To find out which strain along [111] under uniaxial stress brought the volume per atom of Mg2Si (antifluorite) to 21.68 Å³ (within 0.03 Å³), I did a series of calculations in UPET 0.3.1 with PET-OMat-S. Only the settings -1, 0, +1 and +2 % were available for runs, so I could not check anything in between.

The starting point was 0 %, and the run there gave 21.50 Å³.

With the result too low, I used the fact that stretching a crystal usually gives it more volume to pick the side of the next step. +1 % gave 21.62 Å³.

Right direction, not far enough. The next run, further along at +2 %, gave 21.75 Å³.

In the end there was no suitable setting. The target of 21.68 Å³ fell between the results of +1 % and +2 %, adjacent settings whose values both lay outside the tolerance. The nearer one was +1 %, with 21.62 Å³, and a linear estimate placed the target near +1.5 %.